## Search over biaxial strain in the (10-10) plane for a target in-plane stress in InAlN2 (P3m1)

Our aim was to locate the biaxial strain in the (10-10) plane at which InAlN2 (P3m1) has an in-plane stress of -4.69 GPa, allowing a deviation of 0.70 GPa, and we did this through a series of LDA calculations in SIESTA. Only the settings -2, -1, +1 and +2 % were available for runs, and no values between them have been computed.

At -1 %, the first calculation returned -3.24 GPa. The value obtained so far was too high, and since more stretching needs more tensile stress, the search moved to -2 %, which gave -6.61 GPa. The settings -2 % and -1 % are neighbours, and the target of -4.69 GPa lies between their results, yet both miss it by more than the tolerance allows. The closest result came from -1 %, at -3.24 GPa, and a linear interpolation suggests the target would be reached at about -1.4 %.